Using G0W0@PBE in VASP 6.6.1, we calculate the minimum direct gap of GeO2 (rutile) at several settings of the pressure, looking for the one that gives 3.81 eV within 0.02 eV. The structures used here were relaxed beforehand with PBEsol, another method. Runs are available at 0, 1.5, 3 and 6 GPa and at no other settings.

We start at 1.5 GPa and get 3.72 eV. This falls short of the target. To find out which way to move, we make a second run at 0 GPa, which gives 3.61 eV.

Drawing a straight line through the last two results, we expect the target near 2.7 GPa. We run at 3 GPa, the closest setting we can use, and get 3.82 eV. That is within the tolerance, and no further runs are needed.